Among 16 crystals of space group C2/m that contain sulfur, a crystal with a volume per atom of 17.7 Å³, within 0.5 Å³, was sought. The volume per atom was calculated for one candidate at a time with PET-OMat-S in UPET 0.3.1. For all candidates, the mean atomic mass is already known and is given in the following table.

| candidate | mean atomic mass (u) |
|---|---|
| Tl2BiSbS4 | 108 |
| Cs3LaLu2S6 | 90 |
| Ca4NbSbS8 | 45 |
| Zn6Se5S | 68 |
| CoNi2Sn2S2 | 68 |
| ZrCS | 45 |
| CsCu3S2 | 65 |
| FeCuS2O8 | 26 |
| Ni5S8 | 42 |
| ZrTiSn2S8 | 53 |
| CaTi2S4 | 38 |
| Cd6Se5S | 92 |
| Ge4Sn3S7 | 62 |
| BaAg2SnS4 | 75 |
| Sn2Pb3S5 | 102 |
| CdPbS2 | 96 |

Earlier results for crystals of space group C2/m that contain sulfur show that those with a higher mean atomic mass mostly have a larger volume per atom. This trend guided the choice of candidates.

Starting with FeCuS2O8, the volume per atom comes out as 12.0 Å³. Too low. Moving to a higher mean atomic mass, the next candidate is ZrTiSn2S8 (53 u), which yields 23.4 Å³. The value lies above the target. CaTi2S4, whose mean atomic mass is lower at 38 u, was calculated next and gives 20.4 Å³. The search was stopped after three runs. According to the results so far and the rule used to select candidates, the sought crystal should have a mean atomic mass in the range 26 u to 38 u. No untried candidate lies in this range, and the closest value obtained was 20.4 Å³, for CaTi2S4.